The goal is a density of 7.25 g/cm³, within 0.20 g/cm³, among 14 crystals of space group Pnma. Each candidate is calculated in turn, using PBEsol in VASP.

Each candidate's mean atomic mass is known beforehand and given below.

<table>
<tr><th>candidate</th><th>mean atomic mass (u)</th></tr>
<tr><td>SrMgO2</td><td>36</td></tr>
<tr><td>Pd3P</td><td>88</td></tr>
<tr><td>MnB</td><td>33</td></tr>
<tr><td>ScGaO3</td><td>33</td></tr>
<tr><td>ZnAgF3</td><td>46</td></tr>
<tr><td>CuBiTe2</td><td>132</td></tr>
<tr><td>LaTiO3</td><td>47</td></tr>
<tr><td>ZrAs2</td><td>80</td></tr>
<tr><td>MoSiGe</td><td>66</td></tr>
<tr><td>PbCO3</td><td>53</td></tr>
<tr><td>CeSi</td><td>84</td></tr>
<tr><td>Y2O3</td><td>45</td></tr>
<tr><td>YScO3</td><td>36</td></tr>
<tr><td>LuPtSi</td><td>133</td></tr>
</table>

Among crystals of space group Pnma, a higher mean atomic mass has mostly gone with a higher density in earlier results, and the search uses this as a guide.

A first run on ZnAgF3 yields 6.17 g/cm³. Below target, so we choose a higher mean atomic mass. MoSiGe (66 u) gives 7.39 g/cm³. Here the search ends, since this is the crystal that was looked for.